## Picking a crystal by substitution energy among chlorine-doped crystals

The goal is a substitution energy of −0.5 eV, within 0.1 eV. There are 10 chlorine-doped crystals to choose from, and each is calculated with PBEsol in VASP 6.6.1 only when needed. For each candidate, the distance to the site's neighbours was obtained in earlier calculations. The values are collected here.

```
candidate   crystal structure                             defect  mean distance to neighbours (Å)
ZnS               zinc blende         Cl-doped, cell of 32 atoms                           2.5422
TiIrO4                   Cmmm         Cl-doped, cell of 24 atoms                           2.3458
Al2CuS2O2                Imma         Cl-doped, cell of 28 atoms                           2.5095
Al2CdS4                spinel         Cl-doped, cell of 28 atoms                           2.7092
Sc2Ge2S5                    –  Cl-doped, sheet, cell of 36 atoms                           2.5977
ZrTi3O8                    Cm         Cl-doped, cell of 36 atoms                           2.4395
Cd3Te2Se                 P3m1         Cl-doped, cell of 36 atoms                           2.8366
CdPbTe2                  R-3m         Cl-doped, cell of 28 atoms                           3.1947
Cu7AgO4                  P2/m         Cl-doped, cell of 24 atoms                           2.4027
Sr3Hf2TaO9             P4/mmm         Cl-doped, cell of 30 atoms                           2.4368
```

Among chlorine-doped crystals, earlier results show that a larger distance to the site's neighbours mostly goes with a lower substitution energy. We use this to choose the next candidate.

Starting with Cl-doped Al2CdS4, the result is 1.0 eV. With the value above the target, Cl-doped Cd3Te2Se is chosen for its larger distance to the site's neighbours of 2.8366 Å. It yields 0.3 eV. That is too high, so the next candidate should have a larger distance to the site's neighbours: Cl-doped CdPbTe2, with 3.1947 Å. It gives −0.9 eV. After three runs, the search stops without a match. The results so far and the rule behind the search say that the wanted crystal should have a distance to the site's neighbours between 2.8366 Å and 3.1947 Å. None of the untried candidates falls in that range. The closest result was that of Cl-doped CdPbTe2, with −0.9 eV.